The biaxial strain in the (0001) plane required for a chosen minimum optical phonon frequency in MgZnO2 (R-3m)

For MgZnO2 (R-3m), which biaxial strain in the (0001) plane brings the minimum optical phonon frequency to 159.4 cm⁻¹, within 1.0 cm⁻¹? Each trial is a PBEsol calculation in VASP. The available settings are -2.4, -1.2, 0, +1.2 and +2.4 %. There are no runs at any other setting.

The first run is at 0 % and gives 165.1 cm⁻¹. +1.2 % next, since the result is too high and a single run shows no direction. It gives 159.7 cm⁻¹. That is within the tolerance, so the search stops here.